**Which of the crystals that contain selenium has the wanted median optical transition energy**

The question is which of 9 crystals that contain selenium reaches a median optical transition energy of 5.9 eV within 0.1 eV. Each candidate gets its own PBEsol calculation in GPAW. The band gap of each candidate is known from earlier calculations:

```
candidate	band gap (eV)
Pb3Te2Se (I4/mmm)	0.26
MgSn2SeS2 (I4/mmm)	0.28
MgSe (zinc blende)	2.53
ZrZnCuAgSe4 (I-4)	0.82
PbSe (rock salt)	0.21
AlAgSe2 (I-42d)	1.06
CdCu2SiSe4 (I-42m)	0.33
ZrZnCu2Se4 (I-42m)	0.77
AlGaTeSeS (Cc)	1.81
```

Earlier results for crystals that contain selenium show that those with a larger band gap mostly have a higher median optical transition energy. I use this to guide the choice. Starting with CdCu2SiSe4, I obtain a median optical transition energy of 3.6 eV. The value falls short, so the next candidate is AlGaTeSeS, with the larger band gap of 1.81 eV. I get 5.0 eV. The result is too low. Next is MgSe, whose band gap is larger at 2.53 eV, and it gives 5.9 eV. I stopped here, since this crystal fits the target of 5.9 eV.